I looked for the share of Ni replaced by Pt at which Al3Ni2Ru (Cmmm) has a lattice parameter b of 3.1005 Å, within 0.0100 Å. The runs used PET-OMat-S in UPET. The calculations can only be done at 0, 25, 50, 75 and 100 %, so those are the values to pick from.

At 25 %, the result was 3.0678 Å. That is too low. One run doesn't tell which way to go, so I ran a second one at 0 %. It gave 3.0330 Å. From the last two runs, a linear estimate gives roughly 48 %. So I ran 50 %, the nearest setting. That gave 3.0960 Å. This lies within the tolerance of the target. The search took three runs.